We ask at which biaxial strain in the (001) plane the volume per atom of Sr2HfTiO6 (I4/m) reaches 13.16 Å³, within 0.05 Å³, and answer with PBEsol calculations in VASP. Runs are available at -3, -1.5, 0, +1.5 and +3 % and at no other setting.

At 0 %, the first calculation yields 12.61 Å³.

The value so far is too low. Since stretching a crystal usually gives it more volume, the search moves to +1.5 %, which gives 12.88 Å³.

From the last two runs, a linear estimate puts the target at about +3.1 %. The run at +3 %, the nearest available setting, returns 13.16 Å³.

The result lies within the tolerance, which ends the search after three runs.